At which share of S replaced by Te does the mean nearest-neighbour distance of Ta2PdSe3S3 (single layer) come to 2.5117 Å, within 0.0070 Å? Calculations with PBE in GPAW 26.7.0 answer the question. The data set contains runs at 0, 33.3, 66.7 and 100 % only.

We start at 0 % and obtain 2.4673 Å.

The search opens at the extreme setting, and the result falls short of the target. Settings on one side are all that is left, and the next run, at 33.3 %, yields 2.5114 Å.

The search stops at 33.3 %, where the value of 2.5114 Å meets the target of 2.5117 Å.